Which of 12 crystals that contain tellurium comes to a maximum zone-centre phonon frequency without LO shift of 207 cm⁻¹, within 5 cm⁻¹, was determined through successive optB88-vdW calculations in CP2K 2026.2, one candidate per run. Values of the mean nearest-neighbour distance from earlier calculations are available for all candidates and are given in the table.

| candidate | structure | mean nearest-neighbour distance (Å) |
|---|---|---|
| NbTe2 | R3m | 2.843 |
| Y2Ge2Te5 | P-3m1 | 3.026 |
| HfTe2 | CdI2 type | 2.907 |
| Cd4TeSeS2 | P4mm | 2.681 |
| Cd2TeSe | P-4m2 | 2.748 |
| ReTeS | R3m | 2.528 |
| As2Te2Se | R-3m | 2.865 |
| In2Te3 | R-3m | 3.002 |
| NbWTe4 | P-6m2 | 2.803 |
| InTlTe2 | I4/mcm | 3.083 |
| ZnCdTeSe | R3m | 2.596 |
| CdTe | wurtzite | 2.880 |

For crystals that contain tellurium, earlier calculations indicate that the maximum zone-centre phonon frequency without LO shift is mostly lower where the mean nearest-neighbour distance is larger. The search made use of this.

Starting with HfTe2, the calculation gives a maximum zone-centre phonon frequency without LO shift of 165 cm⁻¹.

This is too low, so a crystal with a smaller mean nearest-neighbour distance is taken next: NbWTe4, with a mean nearest-neighbour distance of 2.803 Å. It gives 245 cm⁻¹.

According to a linear estimate, the target corresponds to a mean nearest-neighbour distance of about 2.852 Å. The candidate closest to this among those left is NbTe2 (2.843 Å), with a result of 225 cm⁻¹.

Drawing a straight line through the last two points suggests a mean nearest-neighbour distance of roughly 2.879 Å, and CdTe, at 2.880 Å, is the closest candidate left. Its value is 138 cm⁻¹.

The straight line connecting the two most recent results reaches the target at a mean nearest-neighbour distance of about 2.851 Å, so As2Te2Se, with 2.865 Å, is calculated next. It gives 211 cm⁻¹.

This crystal is therefore the one that was sought, and the search ended there.